At which biaxial strain in the (001) plane does the mean nearest-neighbour distance of Co5Pd (Amm2) reach 2.4678 Å, within 0.0020 Å? Calculations with PET-OMat-S in UPET can answer this. Runs were possible at a fixed set of settings only. These were -1.5, 0, +1.5 and +3 %.

We start at -1.5 %. The result is 2.4510 Å. The search tries 0 % next and gets 2.4691 Å. The reason for this choice is simple. The value was too low, and stretching a crystal usually moves its atoms apart. The value is within the tolerance. No further runs are needed. The runs suggest, by interpolation, that 2.4678 Å itself is reached at about -0.11 %.